The search covers 12 crystals of space group I4/mmm. Target: a Young's modulus of 145.8 GPa, tolerance 7.0 GPa. Each candidate is calculated separately with MACE-MPA-0 in MACE. Known volumes per atom of the candidates, from earlier calculations, are as follows.

| candidate | volume per atom (Å³) |
|---|---|
| HfMn4Al8 | 14.38 |
| SnPb4Se2S3 | 28.09 |
| Mn2CoNi12Pt | 11.53 |
| BaSrTaInO6 | 14.57 |
| FeCo2Pt2 | 13.22 |
| PtBi2 | 25.83 |
| NiCu2Pt | 12.73 |
| CaMn2Ga2 | 18.59 |
| Ta8Pd | 18.01 |
| Bi2TeO2 | 20.57 |
| Cu2Ir | 12.95 |
| Sc2GaInN4 | 11.51 |

Among crystals of space group I4/mmm, volume per atom and Young's modulus mostly move in opposite directions in earlier results: a larger volume per atom goes with a lower Young's modulus. The search uses this.

1. The search starts with FeCo2Pt2, which gives 177.2 GPa.
2. Since the value exceeds the target, BaSrTaInO6 is chosen next for its larger volume per atom of 14.57 Å³. Result: 188.6 GPa.
3. The value for BaSrTaInO6 is further from the target than before, which the rule of thumb does not predict. Other factors besides the volume per atom apply, and the search proceeds. To bring the value down, a crystal with a larger volume per atom is taken: Ta8Pd, at 18.01 Å³. Its result is 143.4 GPa.

This crystal meets the target of 145.8 GPa within tolerance. The search ends after three runs.